At which biaxial strain in its plane does the ionisation energy of AlCl3 (single layer) come to 8.00 eV, within 0.01 eV? I used PBE calculations in Quantum ESPRESSO 7.5 to find out. The answer has to come from runs at -1, 0, +1 and +2 %, as I cannot run at any other setting.

The first run, at 0 %, gives 7.95 eV. The value is too low. With a single run the direction is not yet clear, so I tried +2 % next, which gives 8.04 eV. The linear estimate from the last two runs is about +1.1 %. I used +1 %, the nearest setting available, and it gives 8.00 eV. That result lies close enough to the target of 8.00 eV, and the search stops after three runs.